Problem: from 11 crystals that contain caesium, find a crystal with a minimum direct gap of 3.558 eV (tolerance 0.200 eV). The minimum direct gap is computed with PBE in the unnamed plane-wave code for one candidate at a time.

Earlier calculations give the following values of volume per atom for the candidates.

\begin{tabular}{lrr}
\hline
candidate & structure & volume per atom (Å³) \\
\hline
CsScMo2O8 & P-3m1 & 21.0 \\
CsLaZr2O6 & Amm2 & 15.0 \\
Cs2Rb2BrCl3 & P4mm & 35.9 \\
Cs2SnI3Br3 & Fmm2 & 44.5 \\
Cs4NbBiCl12 & R-3m & 37.2 \\
Cs2RbF3 & I4/mmm & 27.1 \\
CsScWMoO8 & P3m1 & 21.1 \\
Cs2PtC2 & P-3m1 & 30.0 \\
Cs2Te & P6\_3/mmc & 50.6 \\
CsCuAuBr3 & Ama2 & 34.7 \\
Cs2PtCl6 & Fm-3m & 33.0 \\
\hline
\end{tabular}

For crystals that contain caesium, earlier results suggest that a larger volume per atom usually comes with a smaller minimum direct gap, so the choice follows that trend.

The search begins with Cs2Te, and the result is 1.653 eV. The result is below the target. The next candidate should have a smaller volume per atom, and Cs4NbBiCl12 (volume per atom 37.2 Å³) gives 0.650 eV. With Cs4NbBiCl12, the value went in the wrong direction. The volume per atom evidently does not decide the result on its own, and the search goes on. A candidate with a smaller volume per atom should bring the value up. The next one is CsScMo2O8, whose volume per atom is 21.0 Å³, and it gives 3.622 eV. Since this value is within the tolerance of the target, the crystal is the one sought, found after three runs.